The task is to find the strain along [0001] under uniaxial stress at which MgGeN2 (R-3m) has a mean nearest-neighbour distance of 2.096 Å, within 0.001 Å, using PBE in Quantum ESPRESSO. Calculations are available only at -1.6, -0.8, 0, +0.8 and +1.6 %.

A first run at 0 % yields 2.099 Å. The value so far is too high. Since stretching a crystal usually moves its atoms apart, the next setting is -0.8 %, which gives 2.096 Å. The search therefore ends, since the result is within the tolerance.